To find a crystal with an effective hole mass of 1.754 mₑ (within 0.060 mₑ) among 14 crystals of space group Amm2, I ran PBE calculations in CP2K, one candidate after another.

For each candidate, the minimum direct gap is known from earlier work, and I've listed it below.

\begin{tabular}{lr}
\hline
candidate & minimum direct gap (eV) \\
\hline
Ge4Sn2TeSeS4 & 0.684 \\
Li2NbSbO6 & 1.227 \\
NbPb2SbO6 & 1.512 \\
TiGe2SnO6 & 1.714 \\
ZrGeO3 & 3.050 \\
NbGaPb2O6 & 2.265 \\
Zr2HfSnO8 & 2.788 \\
Ba2NbBiO6 & 0.934 \\
Si5Ge3 & 0.629 \\
CaTi2SnO6 & 1.898 \\
KScTi2O6 & 3.142 \\
Zr2TiPb3O9 & 2.814 \\
Al4As3P & 1.569 \\
SrZr3Pb2O9 & 3.338 \\
\hline
\end{tabular}

For crystals of space group Amm2, previous results suggest that where the minimum direct gap is larger, the effective hole mass is mostly larger too. I let that guide the search.

For Si5Ge3, the first candidate, the effective hole mass came out as 0.154 mₑ.

Too low, so I moved to a crystal with a larger minimum direct gap, namely Zr2HfSnO8 (2.788 eV), which gave 1.564 mₑ.

Drawing a straight line through the two latest results gives about 3.079 eV for the minimum direct gap. ZrGeO3, at 3.050 eV, is the nearest of the remaining crystals, and its result was 0.866 mₑ.

So ZrGeO3 broke the rule of thumb by moving away from the target, and the minimum direct gap isn't all that matters. The search carries on from here. Since the result is below the target, I picked SrZr3Pb2O9, whose minimum direct gap is larger, at 3.338 eV. It came out at 1.786 mₑ.

So this is the crystal in question, and the search ended after four runs.